This section follows a search for the strain along [010] under uniaxial stress that brings the volume per atom of ZrTi6C2N5 (Cm) to 10.077 Å³, with a tolerance of 0.009 Å³, based on r2SCAN runs in VASP 6.6.1. Runs are available at -3, -2, -1 and 0 % and at no other settings, which means the setting in question can only be one of these.

The first run, at 0 %, gives 10.141 Å³.

It is known that stretching a crystal usually gives it more volume. With the current value too high, this pointed the search toward -1 %, and the run there gave 10.082 Å³. Since the value is within the tolerance, the search ends at this run, having used two runs in total.